**Setting the density of CoRu7 (Amm2) by varying the strain along [001] under uniaxial stress**

In this section I look for the strain along [001] under uniaxial stress that brings the density of CoRu7 (Amm2) to 11.94 g/cm³, within 0.01 g/cm³, with calculations done in UPET at the PET-OMat-S level. Only the settings -1, -0.5, 0, +0.5 and +1 % were available for the runs.

The search begins at 0 %, where the result is 11.87 g/cm³.

Physics gives a clear hint here: stretching a crystal usually lowers its density. With the value too low, the next setting to try was -1 %, and it produced 11.93 g/cm³.

This is close enough to the target of 11.94 g/cm³, so the search ended after two runs.